# Search over pressure for a chosen lattice parameter a of Ga3InAs2N2 (Pm)

The task is to find the pressure at which Ga3InAs2N2 (Pm) has a lattice parameter a of 6.0514 Å, to within 0.0100 Å. I use PBE in CP2K 2026.2 for the runs. The available settings are 0, 4, 8 and 12 GPa. I cannot run the calculation at any other value.

The first run, at 0 GPa, gives 6.1946 Å. The value so far is too high. Since pressure usually shortens the lattice parameters, I moved to 8 GPa, which gave 6.0512 Å. The value is within the tolerance, which completes the search in two runs.